Calculations with PET-MAD-S 1.6 in UPET are carried out on 10 crystals of space group P-43m that contain selenium, one at a time, to find one with a longitudinal speed of sound of 3.21 km/s, within 0.05 km/s. The mean nearest-neighbour distance of each candidate is known from earlier calculations and is listed below.

| candidate | mean nearest-neighbour distance (Å) |
|---|---|
| Mg3ZnSe4 | 2.512 |
| Zn4SeS3 | 2.356 |
| Hg4SeS3 | 2.589 |
| Cd4Se3S | 2.597 |
| Cd4SeS3 | 2.563 |
| Cd4Te3Se | 2.748 |
| MgZn3Se4 | 2.474 |
| Y4P2Se3 | 2.747 |
| Cd4TeSe3 | 2.690 |
| Na3Ag5Se4 | 2.807 |

In earlier results for crystals of space group P-43m that contain selenium, those with a larger mean nearest-neighbour distance have mostly shown a lower longitudinal speed of sound. The search makes use of this relation when selecting candidates.

The search begins with Cd4Se3S. Its longitudinal speed of sound is calculated to be 3.66 km/s. Being above the target, this result points to a crystal with a larger mean nearest-neighbour distance. Cd4TeSe3, whose mean nearest-neighbour distance is 2.690 Å, gives 3.38 km/s. The straight line through the two latest results reaches the target at a mean nearest-neighbour distance near 2.746 Å. Y4P2Se3, whose mean nearest-neighbour distance of 2.747 Å is the closest among those left, gives 3.84 km/s. Contrary to expectation, the result for Y4P2Se3 is further from the target. The mean nearest-neighbour distance alone does not account for the behaviour, and the search continues. Since the result exceeds the target, the next candidate should have a larger mean nearest-neighbour distance. Na3Ag5Se4, at 2.807 Å, is selected and yields 3.24 km/s. This crystal meets the criterion, and no further candidates need to be examined.